For ZrTi3O8 (C2/m), the task is to find the pressure at which the lattice parameter b comes to 6.08 Å, give or take 0.01 Å. The runs were done with rigid-ion Morse in LAMMPS. One thing to be aware of is that the setting cannot be varied freely. Runs are possible at 0, 3, 6 and 12 GPa and at no other values.

At 0 GPa, the starting point, the result is 6.16 Å. The current result is too high, and pressure usually shortens the lattice parameters. Putting those two together, the next setting to try was 6 GPa. It gave 6.12 Å.

A straight line through the last two runs reaches the target at about 12.0 GPa. The nearest setting available is 12 GPa, which gives 6.08 Å. Since this is within the tolerance, the search is finished, with three runs in total.

The table below collects all of these runs, in the sequence in which they were carried out.

| pressure (GPa) | b (Å) |
|---|---|
| 0 | 6.16 |
| 6 | 6.12 |
| 12 | 6.08 |